## Finding the thickness of a film with (11-20) faces that gives NaCaLaI6 (P312) a chosen minimum direct gap

The minimum direct gap of NaCaLaI6 (P312) is to be brought to 2.515 eV, within 0.003 eV, by choosing the thickness of a film with (11-20) faces. PBE calculations in VASP 6.6.1 are used. The possible settings are 4, 7.9, 11.9 and 15.9 Å. Values between them were not calculated.

A first calculation at 7.9 Å yields 2.481 eV. The value is too low. With only one run, the direction is unclear. A run at 15.9 Å gives 2.525 eV.

Since the target lies between the values at 7.9 Å and 15.9 Å, the next setting is 11.9 Å. It yields 2.517 eV. With 2.517 eV at 11.9 Å, the target is met. The search used three runs.